This section seeks the biaxial strain in the (001) plane at which TiMo (Cmmm) attains a Fermi velocity of 4.605 ×10⁵ m/s, to within 0.020 ×10⁵ m/s, using PBE as implemented in Quantum ESPRESSO. Calculations are available only at -1.5, -0.75, 0, +0.75 and +1.5 %, so the answer can be given only in terms of these settings.

At 0 %, the initial run produces 4.478 ×10⁵ m/s. Since the result is too low and the direction of change is not yet known, a second run is carried out at +1.5 %, which yields 4.612 ×10⁵ m/s. Since this agrees with the target of 4.605 ×10⁵ m/s within the tolerance, no further runs are needed. By interpolation between the runs, a value of exactly 4.605 ×10⁵ m/s corresponds to a setting of about +1.422 %.